Sought is the biaxial strain in its plane that brings the mean nearest-neighbour distance of ScFeCl6 (single layer) to 2.4179 Å, to within 0.0007 Å, as calculated with PBE in CP2K. Only the following settings are available: -1, 0, +1 and +2 %.

The first run, at +2 %, gives 2.4287 Å.
The value so far is too high. Since stretching a crystal usually moves its atoms apart, the next setting is 0 %, which gives 2.4183 Å.
Since this lies within the tolerance of the target value, no further runs are needed.